Among 15 crystals of space group R3m that contain selenium, one with a minimum optical phonon frequency of 19.38 cm⁻¹, within 3.00 cm⁻¹, is sought. Calculations with PBEsol in VASP 6.6.1 are run one candidate at a time. Earlier calculations report the volume per atom for all candidates. The values are collected in the following table.

| candidate | volume per atom (Å³) |
|---|---|
| NaAsTeSe | 25.2 |
| NbAg3Te3Se | 30.3 |
| Li3NbTe3Se | 33.0 |
| Cd5Te4Se | 33.0 |
| Zn5TeSeS3 | 21.5 |
| LiCoSeO | 12.4 |
| MnCdSe2 | 26.3 |
| NbAu3Te3Se | 28.9 |
| Cd5TeSeS3 | 27.2 |
| AlHgSbSe | 29.0 |
| Zn4CdSe2S3 | 21.6 |
| ScTlSeS | 23.6 |
| Zn3CdSe3S | 22.9 |
| Mg2Zn3Se2S3 | 21.8 |
| Hg5TeSeS3 | 27.9 |

Among crystals of space group R3m that contain selenium, a larger volume per atom mostly goes with a lower minimum optical phonon frequency. This follows from earlier results and guides the search.

The first candidate is ScTlSeS. Its minimum optical phonon frequency comes out at 51.22 cm⁻¹.

The result is above the target. The next choice is Cd5TeSeS3, with a larger volume per atom of 27.2 Å³. It gives 21.56 cm⁻¹.

The value fits the target within the tolerance. The search ends after two runs.